Among 10 crystals of space group I4/mmm, I looked for one with a transverse speed of sound of 3.26 km/s to within 0.10 km/s. The calculations were done with PET-OMat-S in UPET 0.3.1, one candidate at a time. The table below lists the mean nearest-neighbour distance for each candidate, taken from earlier calculations.

| candidate | mean nearest-neighbour distance (Å) |
|---|---|
| Ru8W | 2.69 |
| NiAuSn | 2.70 |
| BaAg2Se2 | 2.93 |
| Na5Sr2Bi3 | 3.40 |
| Cu4Ag3 | 2.61 |
| WSi2 | 2.61 |
| Co2RuSi6 | 2.34 |
| ZrV2C3 | 2.06 |
| MnFe2Pt5 | 2.74 |
| CoNi3 | 2.48 |

In earlier results for crystals of space group I4/mmm, the ones with a larger mean nearest-neighbour distance were mostly the ones whose transverse speed of sound was lower, and that guided the order of the search.

The first candidate was MnFe2Pt5, with a transverse speed of sound of 2.22 km/s. Since the result is below the target, I moved to a smaller mean nearest-neighbour distance and took CoNi3 (2.48 Å), which gave 3.27 km/s. That matches the target of 3.26 km/s within the tolerance, so this is the crystal I was looking for. It took two runs to find it.